## Using the strain along [111] under uniaxial stress to bring the volume per atom of GaP (zinc blende) to a wanted value

Suppose we need GaP (zinc blende) with a volume per atom of 20.763 Å³, within 0.030 Å³. Which strain along [111] under uniaxial stress achieves this? Calculations with r2SCAN in GPAW will tell. Calculations are available only at the following settings: -1, 0, +1 and +2 %.

A first calculation at 0 % returns 20.556 Å³.

Recall that stretching a crystal usually gives it more volume. The value so far being too low, the next run takes +2 %, and the result is 20.817 Å³.

Now the target is bracketed by 0 % and +2 %. A run at +1 % yields 20.685 Å³.

Between the neighbouring settings +1 % and +2 % lies the target, 20.763 Å³, but neither result is within the tolerance. The search therefore ends without a match. The closest is +2 %, giving 20.817 Å³. Interpolating in a straight line gives about +1.6 %.